Which of the crystals of space group P-3m1 that contain sulfur has the wanted volume per atom

Let's find which of 11 crystals of space group P-3m1 that contain sulfur reaches a volume per atom of 25.622 Å³, within 0.300 Å³. The volume per atom of each candidate comes from PBE in GPAW 26.7.0, one at a time.

We start with the mean atomic mass, which is known for all of them.

| candidate | mean atomic mass (u) |
|---|---|
| ZnPb2S3 | 95.99 |
| Cd3Te2S | 104.08 |
| Zr2P2S | 55.29 |
| Ag3Bi2SbS6 | 87.97 |
| Sn2PbS3 | 90.13 |
| Nb2BiSbS4 | 80.60 |
| Nb2BiAsS4 | 74.74 |
| CrAuS2 | 78.27 |
| Nb2GaAsS4 | 57.34 |
| LiGaS2 | 35.20 |
| Ge6SeS5 | 56.25 |

So for crystals of space group P-3m1 that contain sulfur, the earlier results suggest a rule: when the mean atomic mass is higher, the volume per atom is mostly larger too. We use that to pick candidates.

1. The first candidate is ZnPb2S3, which gives 23.224 Å³.
2. The result is below the target, so we pick a crystal with a higher mean atomic mass, namely Cd3Te2S at 104.08 u, and get 25.779 Å³.

This result falls within the tolerance, which makes this crystal the one being looked for.